**Search among crystals of three elements for a given band gap**

Question: which of the 10 crystals of three elements has a band gap of 0.67 eV, within 0.10 eV? The band gap is calculated with vdW-DF-cx in VASP 6.6.1, one candidate at a time. Before these calculations, the structures had been relaxed with r2SCAN. Each candidate, with its mean atomic mass, which is already known:

```
candidate,structure,mean atomic mass (u)
Cs2SnCl6,Fm-3m,66
NbAlO4,Cmc2_1,31
Nb4Se3S,P-6m2,80
Au3SbO4,P-43n,97
Pt6RhIr,P-6m2,183
Zn4HgTe5,I-4,110
Na2GeO3,Cmc2_1,28
KTaO3,cubic perovskite,54
AlB5N6,P3m1,14
Na3SbO4,P-43n,32
```

Trend for crystals of three elements from earlier results: higher mean atomic mass, mostly smaller band gap. The candidates are chosen accordingly.

1. First, NbAlO4. Result: 3.10 eV.
2. Too high. Next candidate, higher in mean atomic mass: Zn4HgTe5 (110 u), with 0.69 eV.

This meets the target of 0.67 eV, so the search ends with this crystal.